# Searching crystals that contain nitrogen for a chosen density

Among 12 crystals that contain nitrogen, we calculate the density of one candidate at a time with PBEsol in the unnamed code, looking for one within 0.20 g/cm³ of 3.34 g/cm³. Each candidate's mean atomic mass is known in advance, as the table shows:

```
candidate  structure  mean atomic mass (u)
ScTaN2      P6_3/mmc                 63.48
GaInSbN       Pmc2_1                 80.08
B3As2N        Cmc2_1                 32.71
TiZnN2          P3m1                 35.32
AlBN2           P3m1                 16.45
Nb4MoN5         R-3m                 53.76
HfNbV2N4      P4/mmm                 53.66
Al2GaB3N6       P3m1                 20.01
CrAlWN3          R32                 50.81
GaIn2N3         P3m1                 56.90
YScInN3         I4mm                 48.45
SiCN2         Pmn2_1                 17.03
```

Past results for crystals that contain nitrogen point the way, since a higher mean atomic mass in these crystals has mostly come with a higher density.

Our first calculation, for GaInSbN, gives 6.33 g/cm³. That is too high, so the next pick has a lower mean atomic mass: Nb4MoN5, at 53.76 u. It gives 8.60 g/cm³. Contrary to the rule of thumb, Nb4MoN5 takes us further from the target. The mean atomic mass is clearly not the whole story, but the search continues. To bring the value down toward the target, we try AlBN2, with a lower mean atomic mass of 16.45 u. The result is 3.35 g/cm³. This is the crystal we were looking for.